Search over biaxial strain in the (110) plane for a set volume per atom of Ni5Au3 (I4/mmm)

Aim: find the biaxial strain in the (110) plane at which Ni5Au3 (I4/mmm) has a volume per atom of 13.596 Å³ (tolerance 0.020 Å³). Method: PBE, run in VASP. Calculations are limited to the settings -3, -2, -1 and 0 %.

Starting at -2 % gives 13.387 Å³. The result is too low, and stretching a crystal usually gives it more volume. Moved to 0 % accordingly, which gives 13.598 Å³.

This is close enough to 13.596 Å³, so the search ends here, after two runs. For exactly 13.596 Å³, interpolation between the runs gives a setting of about -0.02 %.